The target is a density of states near the Fermi level of 1.174 states/eV per atom (within 0.006 states/eV per atom) for Lu6CdAu (Pm-3). Calculations with PBE in SIESTA locate the required pressure. We considered exclusively the values 0, 2, 4 and 6 GPa.

The first run, at 0 GPa, gives 1.258 states/eV per atom. Here the first setting, taken from one end of the range, gave too high a result. Consequently, the search moves to 2 GPa, which gives 1.210 states/eV per atom.

The linear estimate from the last two runs is about 3.5 GPa. At 4 GPa, nearest to it, the result is 1.173 states/eV per atom. The result agrees with the target of 1.174 states/eV per atom within the tolerance, and the search is complete.